The target was a band gap of 3.050 eV, with a tolerance of 0.040 eV, and the candidates were 11 crystals that contain gallium. Each run used optB88-vdW in VASP and covered a single candidate. The structures used here had first been relaxed with a different method, PBE+D3(BJ). Before any runs were made, the mean atomic mass of every candidate was available, and the table listed it.

```
candidate,structure,mean atomic mass (u)
LiGaCl4,C2/m,36.4
Ga8TeSe7,P3m1,77.4
GaAuSeS,R3m,94.4
KGaSeS,P3m1,55.0
GaCuI3Br,Cm,99.0
GaCuCl4,P2/m,45.8
GaInS2,P-3m1,62.2
VGaSe2S2,P-6m2,57.1
GaInS2,P6_3mc,62.2
Ga2Ag2Se3S,P3m1,78.0
GaInSe2,P6_3mc,85.6
```

The choice was guided by earlier results for crystals that contain gallium: among them, a higher mean atomic mass mostly came with a smaller band gap.

A first run was made for GaAuSeS, giving 0.000 eV. The value lay below the target, so the search moved to a lower mean atomic mass. For GaCuCl4, with 45.8 u, the calculation gave 0.648 eV. The last value fell short of the target, so LiGaCl4, with its lower mean atomic mass of 36.4 u, was calculated next, giving 3.045 eV. With the value inside the tolerance around the target of 3.050 eV, this crystal was the answer, found after three runs.